Question: which of 14 films with (110) faces has an ionisation energy of 7.40 eV, within 0.10 eV? The ionisation energy is calculated for one candidate at a time, with r2SCAN in VASP.

Listed here: band gap for every candidate, taken from earlier calculations.

| candidate | crystal structure | film | band gap (eV) |
|---|---|---|---|
| SrCaOsH6(110) | F-43m | 7.8 Å | 2.094 |
| BAs(110) | zinc blende | 6.8 Å | 0.732 |
| Ge(110) | Ia-3 | 7.4 Å, H-capped | 0.827 |
| Si2N2O(110) | Cmc2_1 | 18.9 Å | 4.336 |
| Cs2PtBr6(110) | Fm-3m | 15.6 Å | 1.564 |
| Cs2SnCl6(110) | Fm-3m | 7.3 Å | 3.491 |
| HfNiGe(110) | half-Heusler | 12.3 Å | 0.151 |
| CuPN2(110) | I-42d | 4.6 Å | 1.620 |
| ZrTiO4(110) | C2/m | 11.0 Å | 3.712 |
| LiGe2N3(110) | Cmc2_1 | 14.3 Å | 2.964 |
| InSb(110) | zinc blende | 9.3 Å | 0.987 |
| GaAs(110) | zinc blende | 10.2 Å | 1.062 |
| Al2InN3(110) | Cmc2_1 | 14.7 Å | 2.096 |
| Mg3BN3(110) | P4/mmm | 8.7 Å | 0.941 |

Among films with (110) faces, a larger band gap mostly goes with a higher ionisation energy, according to earlier results. The choice follows this. First candidate: CuPN2(110), with an ionisation energy of 5.60 eV. The result is below target. Next comes ZrTiO4(110), whose band gap is larger at 3.712 eV, and it gives 7.34 eV. It meets the target of 7.40 eV. This is the crystal sought.